Among 10 crystals that contain zinc, one with a minimum direct gap of 2.703 eV is sought. The tolerance is 0.100 eV. Candidates are calculated one after the other with r2SCAN in VASP. Each candidate already has a calculated volume per atom. The values are as follows.

```
candidate	structure	volume per atom (Å³)
Mg5ZnO6	P4/mmm	9.33
MgZn8CdSe10	P3m1	23.67
CaZn2N2	P-3m1	12.33
MgZn2CdS4	Cm	21.70
RbZn2BBr2O3	R32	23.51
ZnCO3	R-3c	9.38
MgZnMo2O8	P2	10.90
ZnSiN2	R-3m	8.56
ZnCd3S4	P3m1	23.98
Zn2SiGeP4	Pc	19.40
```

The candidates are crystals that contain zinc. For such crystals that contain zinc, earlier results link a larger volume per atom with a smaller minimum direct gap in most cases. The choice relies on this link.

1. Zn2SiGeP4 is calculated first. Its minimum direct gap is 1.638 eV.
2. This lies below the target. The search moves to a smaller volume per atom. The candidate is CaZn2N2 (12.33 Å³), and it gives 1.133 eV.
3. The value for CaZn2N2 lies further off than before. Other things besides the volume per atom matter. The search proceeds. With the result too low, the search moves to ZnSiN2, whose volume per atom of 8.56 Å³ is smaller, and obtains 3.425 eV.
4. The last two results suggest, on a straight line, a volume per atom of about 9.75 Å³. The nearest candidate still open is ZnCO3 (9.38 Å³). Its result is 5.259 eV.
5. For ZnCO3, the value went the wrong way. The rule of thumb failed here. The volume per atom alone does not decide. The search continues. Since the value exceeds the target, the next candidate should have a larger volume per atom. This is MgZnMo2O8, at 10.90 Å³, which yields 2.740 eV.

This crystal is the one sought. The search ends.